For GaSb (zinc blende), runs with PET-MAD-S 1.6 in UPET 0.3.1 were used to locate the share of Sb replaced by Bi that gives a volume per atom of 29.64 Å³ ± 0.20 Å³. The search is restricted to the computed settings, namely 0, 25, 50, 75 and 100 %.

The first run, at 0 %, gives 28.92 Å³. A value that is too low at the outermost setting leaves only one direction open. This was the outcome of the first run, and the search continued with 50 %, which gave 30.53 Å³. A straight line through the last two runs reaches the target at about 22 %. The nearest available setting is 25 %, which gives 29.71 Å³. With this result the target of 29.64 Å³ is met within the tolerance, and the search ends.

The runs described above are listed in the table below in the order in which they were carried out.

\begin{tabular}{lr}
\hline
share replaced (\%) & volume per atom (Å³) \\
\hline
0 & 28.92 \\
50 & 30.53 \\
25 & 29.71 \\
\hline
\end{tabular}